Using VASP 6.6.1 with PBEsol, we search for the biaxial strain in the (010) plane that brings the density of FeB2 (Pnma) to 6.08 g/cm³ within 0.02 g/cm³. The accessible settings are restricted to -2, -1, 0, +1 and +2 %.

At +2 %, the result is 5.90 g/cm³. The value is too low. Since stretching a crystal usually lowers its density, the next setting is 0 %, which gives 6.09 g/cm³. This meets the target of 6.08 g/cm³ within tolerance, ending the search after two runs. An exact 6.08 g/cm³ would follow at about +0.11 %, interpolated between runs.